Which of 11 films with (0001) faces that contain cobalt has a net spin moment per atom of 0.57 μB, within 0.05 μB? We calculate the net spin moment per atom for one candidate at a time, using r2SCAN in VASP 6.6.1. A different method, PBEsol, was used to relax the structures first.

Before we begin, it helps to see what is known. Earlier calculations give the following densities of states near the Fermi level for the candidates.

```
candidate        crystal structure                     film  DOS within 0.2 eV of the Fermi level (states/eV per atom)
Co2Ni3(0001)                     –  10 Å, Co at the surface                                                      1.234
Co2Ni(0001)              CdI2 type                   12.0 Å                                                      1.058
Co(0001)                  P6_3/mmc                    4.0 Å                                                      0.602
Ta5Co9Ag6(0001)                  –  10 Å, Ag at the surface                                                      0.484
TaCo3(0001)                      –  10 Å, Co at the surface                                                      0.468
Co3Ru(0001)               P6_3/mmc                    8.0 Å                                                      0.894
CoNiPt(0001)                     –  12 Å, Pt at the surface                                                      0.977
GaCo3(0001)               P6_3/mmc                    4.0 Å                                                      0.825
Ta5Al6Co9(0001)                  –  10 Å, Al at the surface                                                      0.357
CoNi2(0001)              CdI2 type                   18.0 Å                                                      0.976
TiCoO3(0001)                   R-3                   18.4 Å                                                      0.286
```

A trend from earlier results guides the choice. Among films with (0001) faces that contain cobalt, those whose density of states near the Fermi level is higher mostly have a net spin moment per atom that is larger.

We begin with Co2Ni(0001). Its net spin moment per atom comes out as 1.45 μB. We are above the target, so the next crystal should have a lower density of states near the Fermi level. Co(0001) fits, with 0.602 states/eV per atom, and gives 1.77 μB. For Co(0001) the value went the wrong way, although the rule of thumb said otherwise. The density of states near the Fermi level alone does not decide the outcome, and we continue. We are above the target, so the next crystal should have a lower density of states near the Fermi level. TiCoO3(0001) fits, with 0.286 states/eV per atom, and gives 0.60 μB. This is within the tolerance of the target, so this crystal is the one we were looking for.